Thickness of a film with (001) faces required for a target mean nearest-neighbour distance in Cu (fcc)

To find the thickness of a film with (001) faces giving Cu (fcc) a mean nearest-neighbour distance of 2.560 Å (tolerance 0.001 Å), a series of PBE calculations was run in GPAW. Only the settings 5.4, 10.9, 16.3 and 21.7 Å can be run.

The first run, at 5.4 Å, gives 2.544 Å. Run 1 was made at an extreme setting. Its result falls short of the target, which leaves the settings on one side as the only candidates. 10.9 Å follows and yields 2.554 Å. The target has not yet been reached in this direction, and 21.7 Å is tried next. The result is 2.563 Å. The target lies between the results at 10.9 Å and 21.7 Å, so the next run is at 16.3 Å, between them. It gives 2.560 Å. This is within the tolerance, and the search ends.